Finding the share of Sc replaced by Al that gives YSc4N5 (Immm) a target lattice parameter a

The aim is to find the share of Sc replaced by Al at which YSc4N5 (Immm) has a lattice parameter a of 2.98 Å to within 0.02 Å, using SevenNet-l3i5+D3(BJ) in SevenNet. Calculations can only be run at the following settings: 0, 25, 50, 75 and 100 %.

The first run, at 75 %, gives 3.01 Å. The value is above the target. With only one point the direction is unclear, so a second run at 25 % was made, giving 3.15 Å.

That step went the wrong way, so we tried 100 %, on the other side, which gives 2.92 Å. No available setting hits 2.98 Å closely enough. It sits between the values for the neighbouring settings 75 % and 100 %, with 75 % the closer at 3.01 Å. A linear estimate between the two reaches the target at about 83 %.